**Searching among crystals of three elements for a chosen band gap**

This study searches among 15 crystals of three elements for one with a band gap of 0.411 eV, to within 0.080 eV, calculating candidates one by one with LDA in GPAW. Structural relaxation was carried out in advance with PBE, and the values were calculated for those structures.

The mean atomic mass of each candidate is known beforehand and appears in the table below.

| candidate | structure | mean atomic mass (u) |
|---|---|---|
| VGe2B | R3m | 52 |
| Ca3SbN | Pm-3m | 51 |
| Mg3Se2S | P3m1 | 44 |
| TaIrO4 | Cmmm | 73 |
| Sn2Se6C | C222 | 80 |
| Ga4B3P7 | Cm | 38 |
| Ga2SbP | P3m1 | 73 |
| TiGeO3 | Amm2 | 34 |
| Ni2CuSn | Heusler | 75 |
| Ga5InN6 | Cm | 46 |
| AlInP2 | P-4m2 | 51 |
| SiSnC2 | P-4m2 | 43 |
| TiCo6Mo | P-6m2 | 62 |
| Ca2PF | R-3m | 33 |
| Zr5SnN8 | R-3m | 49 |

Among crystals of three elements, a higher mean atomic mass has mostly gone together with a smaller band gap in earlier results, and the search uses this as a guide.

We begin with Ga5InN6, for which the calculation gives 1.165 eV. The result lies above the target, so the next choice is TiCo6Mo, with a higher mean atomic mass of 62 u. This gives 0.000 eV. A straight line through the last two results puts the target at a mean atomic mass of about 56 u. Of the candidates left, VGe2B (52 u) comes nearest, and it gave 0.000 eV. As the result falls short of the target, we turn to a crystal with a lower mean atomic mass, namely Zr5SnN8 (49 u), which yields 1.116 eV. To bring the value down toward the target, we move to a higher mean atomic mass with Ca3SbN, whose mean atomic mass is 51 u. Its result is 0.416 eV. That value is close enough to the target of 0.411 eV, so this crystal is the one sought.